Tuning the density of ZrTiGe (Cmcm) by biaxial strain in the (001) plane

For ZrTiGe (Cmcm), the question is which biaxial strain in the (001) plane gives a density of 6.443 g/cm³ within 0.020 g/cm³. Each run is a PET-MAD-S 1.6 calculation in UPET. The entries for this crystal cover -2.4, -1.2, 0, +1.2 and +2.4 % and no other settings.

The search begins at 0 % with a result of 6.348 g/cm³.

The last result is too low. As stretching a crystal usually lowers its density, the next candidate is −1.2 %, whose run gives 6.445 g/cm³. This satisfies the tolerance. No more settings are tried.